Tuning the volume per atom of GaIn2P3 (Cm) through the biaxial strain in the (001) plane

To find the biaxial strain in the (001) plane at which GaIn2P3 (Cm) attains a volume per atom of 23.414 Å³, within 0.020 Å³, we performed a series of PET-OMAD-S calculations with UPET. Since runs are possible only at -1.5, -1, -0.5 and 0 %, the answer is restricted to these values.

The search started from 0 %, which gives a value of 23.569 Å³. It is known that stretching a crystal usually gives it more volume. As the current result was too high, this pointed to −0.5 % as the next setting, and the run there gave 23.403 Å³. This value lies within the tolerance, so the search was complete after two runs. If one interpolates between the runs, the target of exactly 23.414 Å³ is reached near −0.467 %.